Searching crystals that contain cadmium for a target band gap

Among 11 crystals that contain cadmium, one with a band gap of 4.256 eV is sought. The tolerance is 0.200 eV. Candidates are calculated one after the other with HSE06 in VASP. The structures used here come from an earlier relaxation with PBEsol.

The table below gives the known mean atomic mass of each candidate.

| candidate | mean atomic mass (u) |
|---|---|
| Cd4Te2SeS (P3m1) | 102 |
| Cd4Pt (Ccce) | 129 |
| Ga2CdS4 (spinel) | 54 |
| CaCdC2O6 (R-3) | 27 |
| ZnCdTe2 (Cm) | 108 |
| Cd2TeS (P4/mmm) | 96 |
| Mg3CdO4 (P3m1) | 31 |
| MgCdSeS (Pmm2) | 62 |
| CsCdSb (P4/nmm) | 122 |
| Cd2SeSO8 (Amm2) | 39 |
| Cd8Te4Se3S (P3m1) | 105 |

Among crystals that contain cadmium, a higher mean atomic mass mostly goes with a smaller band gap. Earlier results show this. The choice of candidate follows from it. CaCdC2O6 is calculated first. Its band gap is 5.627 eV. Too high. The next pick is Ga2CdS4, whose mean atomic mass is higher, at 54 u. The result is 2.514 eV. Linear estimate: the target lies at a mean atomic mass of about 39 u. Among those left, Cd2SeSO8 is closest, with 39 u. It gives 4.203 eV. That is the crystal looked for. No further candidates are needed.